For In4AsP3 (Amm2), runs with MACE-MPA-0 in MACE 0.3.16 search for the share of In replaced by Al that brings the density to 3.40 g/cm³, within 0.10 g/cm³. Sampling is restricted to 0, 25, 50, 75 and 100 %, with nothing in between.

The search begins at 50 %, with a result of 3.89 g/cm³. One point cannot show which way lowers the value, so a second run is made at 0 %: 4.76 g/cm³. A straight line through the last two runs reaches the target at about 78 %. The nearest available setting, 75 %, gives 3.33 g/cm³. The target of 3.40 g/cm³ is met within the tolerance, and the search is complete after three runs.